Screening crystals that contain silver for a target density of states near the Fermi level

Which of 8 crystals that contain silver has a density of states near the Fermi level of 0.26 states/eV per atom? A deviation of up to 0.02 states/eV per atom is accepted. The density of states near the Fermi level is computed with optB88-vdW in CP2K, for one crystal after another. Before these calculations, the structures had been relaxed with PBEsol. Each candidate's mean atomic mass is available before the search starts. The values are as follows.

```
candidate,mean atomic mass (u)
Ti4CuAg (P4/mmm),60.48
TiAgPd2 (Heusler),92.14
CuAg2Sn (Pm),99.50
AgInTe2 (R-3m),119.47
TiAg (P4/nmm),77.87
GaAgTeSe (Cm),96.04
AgAu2 (P6_3/mmc),167.27
AgAu2Sn (Cmcm),155.13
```

In earlier results for crystals that contain silver, the mean atomic mass and the density of states near the Fermi level mostly move in opposite directions. Candidates with a higher mean atomic mass are therefore expected to have a lower density of states near the Fermi level. This guides the choice.

1. TiAg is calculated first. It gives 0.57 states/eV per atom.
2. Since the value is too high, the next crystal needs a higher mean atomic mass. AgInTe2 has a mean atomic mass of 119.47 u. Its calculated value is 0.54 states/eV per atom.
3. The result lies above the target. The search moves to a higher mean atomic mass. The next candidate is AgAu2, with 167.27 u. It yields 0.25 states/eV per atom.

Its result matches the target of 0.26 states/eV per atom within the tolerance. This crystal is the one sought.